Locating the biaxial strain in the (010) plane at which NbPb2SbO6 (Amm2) reaches the wanted band gap

We look for the biaxial strain in the (010) plane that gives NbPb2SbO6 (Amm2) a band gap of 1.85 eV, to within 0.01 eV, using PBE in Quantum ESPRESSO. The only settings we can calculate are -1, 0, +1 and +2 %.

The run at 0 % gives 1.68 eV. Too low so far, and the direction is unclear from a single run. We add a run at +1 %: 1.83 eV.

We continue in the same direction, to +2 %, since the last step falls short. Result: 1.85 eV. That is within the tolerance. The search takes three runs in total.